The question for LiZnP (half-Heusler) is at which biaxial strain in the (001) plane its static permittivity reaches 15.6, within 0.1. We answer it with PBEsol calculations in VASP. The settings available for runs are -2, -1, 0, +1 and +2 %, and only those.

We start at 0 % and get 15.2. That is too low, and one run does not show which way to move, so the second run goes at +2 %. It gives 16.1.

A linear estimate from the last two points puts the target near +0.9 %, so we run the closest setting, +1 %, and get 15.6. Close enough to the target of 15.6, so we are done after three runs.

The runs described above are gathered in the following table, listed in the order they were run.

| strain (%) | static relative permittivity |
|---|---|
| 0 | 15.2 |
| 2 | 16.1 |
| 1 | 15.6 |